# The search for a specified shear modulus among crystals that contain tin

The task is to find, among 13 crystals that contain tin, a crystal whose shear modulus is 54 GPa, with a tolerance of 3 GPa. Each candidate is calculated in turn using SevenNet-l3i5 in SevenNet. Previous calculations provide the mean nearest-neighbour distance of each candidate, and the table below gathers them together.

| candidate | structure | mean nearest-neighbour distance (Å) |
|---|---|---|
| Ag2Au6Sn | Imm2 | 2.938 |
| RbLaSn2O6 | P4/mmm | 2.219 |
| ZrGe2SnO6 | P4/mmm | 2.199 |
| Sc2SnPbO6 | R-3 | 2.115 |
| Cu5Ag7Sn3Sb | Pmm2 | 2.802 |
| Mg4Si2GeSnO12 | P1 | 1.785 |
| ZrTiSn2O6 | R3m | 2.028 |
| Si4GeSnO12 | C2 | 1.657 |
| SrSnF4 | R-3m | 2.519 |
| CaHf2SnO6 | P4/mmm | 2.221 |
| Ni3Pd3Sn2 | Pmm2 | 2.700 |
| NiCu4Au3Sn4 | Amm2 | 2.645 |
| Cu3Ag3Sn2 | Pmm2 | 2.784 |

Earlier results for crystals that contain tin show that those with a larger mean nearest-neighbour distance mostly have a lower shear modulus. This guides the choice of the next candidate.

1. Starting with Ag2Au6Sn, we obtain a shear modulus of 6 GPa.
2. As the result lies below the target, the next choice is Sc2SnPbO6, with a smaller mean nearest-neighbour distance of 2.115 Å. It gives 54 GPa.

That matches the target, 54 GPa, and the search ends here.